Dependence of the density of SrF2 (fluorite) on share of F replaced by Cl

The aim is the share of F replaced by Cl giving SrF2 (fluorite) a density of 3.558 g/cm³, within 0.060 g/cm³, found by PET-OMAD-S calculations in UPET 0.3.1. Values exist only at 0, 25, 50, 87.5 and 100 %, with no intermediate settings.

Initially, at 87.5 %, the value is 3.269 g/cm³.

This is too low, and the direction is not yet known, so a second run is made at 100 %, giving 3.195 g/cm³.

By a straight line through the two latest runs, the target lies at about 39 %, so 50 % is next, giving 3.526 g/cm³.

The result matches the target of 3.558 g/cm³ within the tolerance, so the search ends after three runs.